The question for Hf2Nb4C5 (C2) is which share of C replaced by B puts its lattice parameter a at 5.742 Å, allowing 0.008 Å either way. We find out with PET-OMat-S calculations in UPET. Calculations were possible only at 0, 40, 60, 80 and 100 %.

At 0 %, the first calculation gives 5.586 Å. Because the starting setting was already at the edge of the range, a result that is too low leaves the search with only one direction to move in. Trying 40 % next gives 5.647 Å. The last step went the right way but not far enough, so we go further, to 80 %. It gives 5.710 Å. We are closer, but not there yet, so we continue in the same direction to 100 %, which gives 5.739 Å. With this result inside the tolerance, we can stop the search.